We want to find the biaxial strain in the (0001) plane that brings the mean nearest-neighbour distance of SnS2 (CdI2 type) to 2.558 Å, within 0.002 Å. The mean nearest-neighbour distance is calculated with r2SCAN+D3(BJ), using the unnamed plane-wave code. Calculations can be run only at the following settings: -2.4, -1.6, -0.8 and 0 %.

The first run, at 0 %, gives 2.569 Å. With the result too high, the choice of the next setting follows from the fact that stretching a crystal usually moves its atoms apart. Running −0.8 % gives 2.561 Å. That step was in the right direction but too short. We go further, to −1.6 %, which gives 2.553 Å. Since −1.6 % and −0.8 % are adjacent settings and their results enclose 2.558 Å without meeting the tolerance, no setting satisfies the search. The nearest result, 2.561 Å, belongs to −0.8 %. Linear interpolation between the two results suggests about −1.10 % for 2.558 Å.